# Biaxial strain in the (001) plane and the minimum direct gap of PtSnS4 (P2/m)

This section asks one question. What biaxial strain in the (001) plane gives PtSnS4 (P2/m) a minimum direct gap of 1.89 eV, within 0.01 eV? Runs with G0W0@PBE in ABINIT 10.8.3 settle it. A separate relaxation with PBE+D3(BJ) gave the crystal structures used here. We can compute results at -2, -1, 0, +1 and +2 %, and at no other setting.

The search begins at -1 %, with a result of 1.77 eV. The result falls short of the target. We need a second point to find the direction. At -2 % we get 1.69 eV. The direction was wrong. A run at 0 %, on the other side, gives 1.84 eV. The last two runs suggest, on a straight line, about +0.7 %. So the next run is at +1 %, the nearest setting. It gives 1.88 eV. This matches the target within the tolerance, so the search ends after four runs.